This section searches 9 crystals of space group P3m1 that contain antimony for an elastic constant C12 of 34 GPa within 1 GPa, calculating one candidate at a time with r2SCAN in GPAW. Earlier calculations provide the formation energy for all candidates. These values are collected below.

```
candidate,formation energy (eV/atom)
Ga3SbAs2,-0.353
AlGa2SbAs2,-0.367
Al3SbP2,-0.517
AlIn2Sb3,-0.246
In3SbP2,-0.287
AlGaInSb3,-0.239
Al2SbAs,-0.407
Ga2InSb3,-0.216
InAlSb2,-0.243
```

Among crystals of space group P3m1 that contain antimony, a higher formation energy has mostly gone with a lower elastic constant C12 in earlier results, and the choice is made accordingly.

The search begins with Ga3SbAs2. Its elastic constant C12 is 39 GPa.

This is too high, so a crystal with a higher formation energy is taken next: InAlSb2, with a formation energy of −0.243 eV/atom. It gives 34 GPa.

The crystal thus meets the target of 34 GPa, and no further candidate is examined.